We calculate the minimum direct gap of 13 films with (100) faces with LDA in GPAW, one candidate at a time, until one comes within 0.1 eV of 0.8 eV.

For reference, the candidates and their mean nearest-neighbour distances from earlier calculations are:

```
candidate       crystal structure    film  mean nearest-neighbour distance (Å)
In3SbAsP(100)                Imm2   8.6 Å                                 2.58
HfGeO4(100)                  Cmmm  12.9 Å                                 1.90
ZrO2(100)                P4_2/nmc   8.9 Å                                 2.03
GeO2(100)                  rutile   4.4 Å                                 1.82
GaAlP2(100)                Pmn2_1   3.8 Å                                 2.28
Ga3Sb2As(100)               I-4m2   8.4 Å                                 2.52
RbGaF4(100)                 I-4m2   3.7 Å                                 2.03
Ga2InAs3(100)                Imm2   8.1 Å                                 2.45
Ga2S3(100)                   Imm2   7.3 Å                                 2.22
GaCu2BSe4(100)                I-4  13.3 Å                                 2.15
Li2LuCl5(100)                I4/m  12.1 Å                                 2.34
KAuCl4(100)                I4/mcm   3.5 Å                                 2.41
ScIn3Te4(100)               I-42m   8.3 Å                                 2.90
```

For films with (100) faces, earlier calculations suggest that as mean nearest-neighbour distance rises, minimum direct gap tends to fall. The choice of the next candidate follows this trend. Our first calculation is for Li2LuCl5(100), with a result of 3.3 eV. The result is above the target. Next is ScIn3Te4(100), whose mean nearest-neighbour distance is larger at 2.90 Å, and it comes out at 0.7 eV. The result lies within the tolerance, which makes this crystal the answer.